I looked for the pressure at which the shortest interatomic distance of SnO2 (rutile) reaches 1.945 Å, within 0.009 Å, by calculating it with PBE in the unnamed code. Only -2, -1, 0, 1.8, 4.2, 9, 30, 45 and 60 GPa can be used as settings.

At 0 GPa, the first calculation yields 2.089 Å. The value so far is too high. Since pressure usually brings the atoms closer together, I moved to 1.8 GPa, which gave 2.082 Å. A linear estimate from the last two points gives about 37.0 GPa, so I chose the nearest available setting, 30 GPa. This yields 1.978 Å. Drawing a straight line through the two most recent results puts the target at roughly 38.9 GPa. The nearest setting I can use is 45 GPa. It gives 1.943 Å. That is close enough to the target of 1.945 Å, and no further runs were needed.

I summarize every run from this section in the following table, in the order in which it was made.

```
pressure (GPa)  shortest distance (Å)
0                               2.089
1.8                             2.082
30                              1.978
45                              1.943
```